The target was a Debye temperature of 559.2 K, with a tolerance of 10.0 K, and the candidates were 10 crystals that contain lanthanum. Each run used SevenNet-l3i5 in SevenNet and covered a single candidate.

Earlier calculations had given the volume per atom for every candidate. These values are collected in the following table.

| candidate | structure | volume per atom (Å³) |
|---|---|---|
| La2HC | R-3m | 20.028 |
| LaAl2BiO6 | Fm-3m | 10.998 |
| NaLaRu2O6 | P4/mmm | 12.429 |
| La2ScGaO6 | C2/m | 12.844 |
| BaLaRu2O6 | Fm-3m | 13.089 |
| KLaZr2O6 | Pmm2 | 14.768 |
| La2LuAlO6 | R-3 | 12.917 |
| LaCr2B6 | Immm | 9.577 |
| La4B2O5 | C2/m | 14.529 |
| La2ScO2 | I4/mmm | 27.752 |

For crystals that contain lanthanum, earlier results indicated that a larger volume per atom mostly went with a lower Debye temperature. We used this to choose among the candidates. Starting with KLaZr2O6, we found a Debye temperature of 459.5 K. Since the value was below the target, the search moved to a smaller volume per atom with LaAl2BiO6, at 10.998 Å³, which gave 561.8 K. The result was within the tolerance of the target, which identified this crystal as the one sought.